Among 8 crystals that contain germanium, one with a minimum optical phonon frequency of 213.6 cm⁻¹ within 6.0 cm⁻¹ is sought. r2SCAN calculations in the unnamed code, one candidate at a time.

From previous calculations, the candidates have the following mean nearest-neighbour distances:

```
candidate    structure  mean nearest-neighbour distance (Å)
Si3Ge4Sn         P-4m2                               2.4407
GeSn3            P-4m2                               2.7227
GeSnC6           P-42m                               1.7685
LaNi2Ge2        I4/mmm                               2.5485
Zr4PdPt3Ge4      P-43m                               2.6630
RuWGe2         Heusler                               2.6553
Mg2SiGeN4           Pc                               1.8389
ZnGeO3             R3c                               1.8922
```

For crystals that contain germanium, earlier results link a larger mean nearest-neighbour distance mostly to a lower minimum optical phonon frequency. The choice of candidates follows this.

Starting with ZnGeO3: minimum optical phonon frequency 125.8 cm⁻¹.

Below the target, so a smaller mean nearest-neighbour distance is tried next. GeSnC6, at 1.7685 Å, gives 212.7 cm⁻¹.

Match found after two runs: this crystal meets 213.6 cm⁻¹ within tolerance.